Finding the pressure that gives TiGa5Co (P4/mmm) its target density

At which pressure does the density of TiGa5Co (P4/mmm) hit 7.684 g/cm³, within 0.040 g/cm³? We find out by running CHGNet 0.3.0 calculations in the chgnet package. We can run the calculations at 0, 3, 6 and 12 GPa and at no other settings.

Starting point: 0 GPa, which gives 6.986 g/cm³. So far the result is too low. We know that pressure raises the density, so that points to 3 GPa as the next setting. It gives 7.238 g/cm³.

From the last two runs, a linear estimate lands at about 8.3 GPa. The closest setting we can use is 6 GPa. Result: 7.401 g/cm³. The straight line through the two most recent runs hits the target around 11.2 GPa. At 12 GPa, the nearest available setting, we get 7.705 g/cm³. The search ends here, since this is within the tolerance. Total: four runs.